Question: which of 8 crystals of space group P4mm has a band gap of 2.12 eV, within 0.04 eV? Band gap was calculated one candidate at a time with HSE06@PBE in GPAW 26.7.0. All calculations use structures relaxed previously with rVV10. Candidates with their known mean atomic mass:

```
candidate  mean atomic mass (u)
BaSnO2                    72.01
SrSnO2                    59.58
CdSn3O4                   66.57
CaSnO2                    47.70
ZnSn3O4                   60.69
SnPbO2                    89.48
Pb2SeS                   131.36
MgGe2SnO4                 44.03
```

Among crystals of space group P4mm, a higher mean atomic mass has mostly gone with a smaller band gap in earlier results, so the search uses that.

Starting with SrSnO2, the band gap comes out as 1.60 eV. Since the value is too low, a lower mean atomic mass is needed. MgGe2SnO4, with 44.03 u, gives 2.10 eV. That is close enough to 2.12 eV to be within the tolerance, so this crystal is the one sought.